Goal: find among 9 crystals that contain zinc a crystal whose density is 9.644 g/cm³, within 0.200 g/cm³. Each candidate was calculated separately with LDA in GPAW 26.7.0. For each candidate, the mean atomic mass was known beforehand:

```
candidate  structure  mean atomic mass (u)
Zn2SiSnO6         R3                 37.35
SrZn5         P6/mmm                 69.09
ZnSe       NiAs type                 72.18
Zn2TeS           R3m                 72.60
ZnAg            R-3m                 86.62
SrZn2N2        P-3m1                 49.28
MgZnCd2S4       P3m1                 55.34
Zn2SeS          P3m1                 60.45
ZnAg           Fd-3m                 86.62
```

The choice followed earlier results for crystals that contain zinc, in which a higher mean atomic mass was mostly accompanied by a higher density. The search began with MgZnCd2S4. Its density was 4.197 g/cm³. Since the result was too low, we chose ZnAg (R-3m), with a higher mean atomic mass (86.62 u). Its result was 9.779 g/cm³. This was the crystal we were looking for, so the search ended after two runs.